## Finding a crystal of chosen maximum atomic spin moment among crystals that contain palladium

Target: a maximum atomic spin moment of 0.74 μB, within 0.10 μB, among 13 crystals that contain palladium. Each candidate is calculated in turn using PBE in SIESTA. The geometries used were relaxed with PBEsol in advance.

The density of states near the Fermi level of each candidate, from earlier calculations, is listed below.

```json
[
  {"candidate": "FePd", "structure": "R-3m", "DOS within 0.2 eV of the Fermi level (states/eV per atom)": 0.9},
  {"candidate": "FeAgPd2O4", "structure": "C2/m", "DOS within 0.2 eV of the Fermi level (states/eV per atom)": 0.6},
  {"candidate": "Fe3CoNiPd", "structure": "Amm2", "DOS within 0.2 eV of the Fermi level (states/eV per atom)": 0.8},
  {"candidate": "CoNi2Pd", "structure": "Pmm2", "DOS within 0.2 eV of the Fermi level (states/eV per atom)": 1.4},
  {"candidate": "Mn2CoPdGe2", "structure": "P-6m2", "DOS within 0.2 eV of the Fermi level (states/eV per atom)": 0.7},
  {"candidate": "Co3Pd", "structure": "Pmmm", "DOS within 0.2 eV of the Fermi level (states/eV per atom)": 1.0},
  {"candidate": "FeCoCuPd", "structure": "Pmmm", "DOS within 0.2 eV of the Fermi level (states/eV per atom)": 0.8},
  {"candidate": "AlGaCoPd", "structure": "P4mm", "DOS within 0.2 eV of the Fermi level (states/eV per atom)": 0.4},
  {"candidate": "CoNiPdPt", "structure": "P4mm", "DOS within 0.2 eV of the Fermi level (states/eV per atom)": 1.1},
  {"candidate": "Co2Ni2Pd", "structure": "R-3m", "DOS within 0.2 eV of the Fermi level (states/eV per atom)": 1.2},
  {"candidate": "NiPd", "structure": "R-3m", "DOS within 0.2 eV of the Fermi level (states/eV per atom)": 1.5},
  {"candidate": "Ni2Pd", "structure": "Immm", "DOS within 0.2 eV of the Fermi level (states/eV per atom)": 1.6},
  {"candidate": "Li2MgMnPd4", "structure": "R-3m", "DOS within 0.2 eV of the Fermi level (states/eV per atom)": 0.2}
]
```

The choice is guided by earlier results for crystals that contain palladium: where the density of states near the Fermi level is higher, the maximum atomic spin moment is mostly smaller. Candidate one is Mn2CoPdGe2: 3.12 μB. That is too high. The next candidate has a higher density of states near the Fermi level: Ni2Pd (1.6 states/eV per atom), which gives 0.74 μB. The result is close enough to the target, and the search among crystals stops here.